**Screening films with (100) faces for a specified electron affinity**

The task is to find, among 10 films with (100) faces, a crystal with an electron affinity of 4.4 eV within 0.1 eV. We use PBE+D3 in VASP 6.6.1 and treat the candidates one by one. We take the crystal structures from relaxations carried out beforehand with PBE.

For each candidate, the band gap is already known from previous calculations. The table collects these values.

\begin{tabular}{lrrr}
\hline
candidate & crystal structure & film & band gap (eV) \\
\hline
SrI2(100) & Pnma & 12.6 Å & 3.87 \\
SiO2(100) & P4\_12\_12 & 5.1 Å & 5.56 \\
AlGaInAs3(100) & Imm2 & 8.3 Å & 1.04 \\
Na4AgCl5(100) & Immm & 8.0 Å & 2.53 \\
Al2AsP(100) & P-4m2 & 17.9 Å & 1.00 \\
Al2InAs2P(100) & Imm2 & 8.2 Å & 1.24 \\
Si2PbC3(100) & Imm2 & 9.8 Å & 0.20 \\
AlGa2P3(100) & Imm2 & 11.7 Å & 1.25 \\
Mg2SnO4(100) & Pbam & 13.0 Å & 1.65 \\
GaCuS2(100) & Pmn2\_1 & 3.8 Å & 1.13 \\
\hline
\end{tabular}

The choice of the next candidate follows a trend seen in earlier results for films with (100) faces: a larger band gap mostly comes with a smaller electron affinity.

1. A first calculation, for GaCuS2(100), returns 4.0 eV.
2. We are below the target and move to Si2PbC3(100), whose band gap of 0.20 eV is smaller. This gives 4.8 eV.
3. A straight line through the last two results puts the target at a band gap of about 0.66 eV. Among the remaining candidates, Al2AsP(100) comes nearest (1.00 eV), and it gives 4.4 eV.

This crystal matches the target 4.4 eV and ends the search after three runs.